Searching crystals that contain silicon for a chosen minimum direct gap

Among 11 crystals that contain silicon, we search for one whose minimum direct gap equals 3.0 eV to within 0.2 eV. Each candidate is calculated in turn with AM05 in SIESTA. The structures used here had previously been relaxed with r2SCAN.

The table below lists the mean atomic mass of each candidate, which is already known.

```
candidate,mean atomic mass (u)
ZrSiC2 (P6_3mc),35.83
Si3Sn3N8 (R3),39.46
Si3Sn (C2/m),50.74
LiGaSiO4 (C2/m),24.11
HfTi2SiC4 (P3m1),43.79
Zr2SiGeO8 (I-4),34.26
TiSiGeO6 (P2),27.18
SnSiO4 (P6_3mc),35.13
SiGeO4 (P6_3mc),27.45
SiO2 (C2/c),20.03
HfSiO4 (P6_3mc),45.10
```

Among crystals that contain silicon, a higher mean atomic mass has mostly gone together with a smaller minimum direct gap in earlier results, and the search makes use of this.

1. We begin with Zr2SiGeO8, for which the calculation gives 4.1 eV.
2. This is too high, so a crystal with a higher mean atomic mass is chosen next: Si3Sn3N8, with a mean atomic mass of 39.46 u. It gives 1.5 eV.
3. Drawing a straight line through the two most recent results, the target corresponds to a mean atomic mass of roughly 36.46 u. Of the candidates left, ZrSiC2 (35.83 u) is nearest, and its result is 0.7 eV.
4. The value for ZrSiC2 went away from the target rather than toward it. Clearly the mean atomic mass is not the whole story, and the search continues. Since the value is too low, we move to a crystal with a lower mean atomic mass, namely SnSiO4 at 35.13 u. Its result is 2.9 eV.

Since this result falls within the tolerance, this is the crystal that was sought, found after four runs.